### Lattice parameter c of LaLuO3 (R-3c) as a function of pressure

The target is a lattice parameter c of 13.843 Å for LaLuO3 (R-3c), within 0.040 Å. I varied the pressure and calculated each setting with MACE-MPA-0 in MACE 0.3.16. I can only run it at 0, 4, 8, 12 and 16 GPa.

At 0 GPa, the first result is 14.422 Å. The current value is too high. The relevant fact here is that pressure usually shortens the lattice parameters. Following it, the next setting is 4 GPa. That run gives 14.201 Å. The linear estimate from the last two runs is about 10.5 GPa. I used 12 GPa, the closest setting, and got 13.833 Å. That result meets the target within the tolerance. No further runs are needed.